The search here runs through 11 crystals that contain lead, looking for an effective electron mass of 0.217 mₑ within 0.020 mₑ. Each candidate is calculated in turn with PBE, using Quantum ESPRESSO 7.5. Earlier calculations already give the band gap of each candidate, as the table shows.

| candidate | band gap (eV) |
|---|---|
| PbSe (P6_3/mmc) | 1.187 |
| CaPbS2 (P4/mmm) | 0.767 |
| Sr2HfPbO6 (Amm2) | 0.675 |
| Pb2SO5 (C2/m) | 3.163 |
| Sr2HfPbO6 (Fm-3m) | 2.352 |
| ZnSn2PbO4 (I4mm) | 1.399 |
| PbSe (rock salt) | 0.433 |
| ZnPbCl6 (R-3) | 0.792 |
| ZrPbSeO2 (P4/mmm) | 1.048 |
| LaNbPb2O6 (Pmm2) | 1.995 |
| SrHgPbSe3 (P-6) | 0.686 |

Previous results offer a hint for crystals that contain lead: where the band gap is larger, the effective electron mass is mostly larger too.

To begin, ZrPbSeO2 is calculated. Its effective electron mass is 0.142 mₑ. To bring the value up, a crystal with a larger band gap is chosen: ZnSn2PbO4, at 1.399 eV. It gives 0.496 mₑ. By a linear estimate from the last two results, the target lies near a band gap of 1.122 eV. The closest remaining candidate is PbSe (P6_3/mmc), at 1.187 eV, which yields 0.228 mₑ. This is the crystal the search was looking for, found after three runs.